Searching crystals of space group C2 for a wanted maximum zone-centre phonon frequency without LO shift

Here we have 16 crystals of space group C2, and we want the one whose maximum zone-centre phonon frequency without LO shift is 559.41 cm⁻¹, give or take 30.00 cm⁻¹. The maximum zone-centre phonon frequency without LO shift of each candidate gets calculated with MACE-MPA-0+D3(BJ) in MACE, one after the other.

The table gives the mean atomic mass for all the candidates, known beforehand.

```
candidate   mean atomic mass (u)
Si3SnO8                       28
SiPbBr6                       89
P4S3O3                        27
InCuP2O6                      34
RbCuH2O2                      31
AlGaP2Se8                     66
CdGe2SnO7                     44
LuInSi2O7                     42
LiCuAg6O4                     65
SiGeSn2O8                     39
Al2Ag2SeS3                    56
LaLuNb2O8                     52
Al2Au2SeS3                    78
K2BiSbO4                      59
Bi4S3O3                       98
Si2GePbO8                     39
```

Here is what guides the choice: among crystals of space group C2, a higher mean atomic mass mostly goes with a lower maximum zone-centre phonon frequency without LO shift, going by earlier results.

The first candidate is AlGaP2Se8, and it gives 396.13 cm⁻¹.

Below the target. Next is K2BiSbO4, whose mean atomic mass is lower at 59 u, giving 566.46 cm⁻¹.

So the search is over, since this crystal is the one being looked for.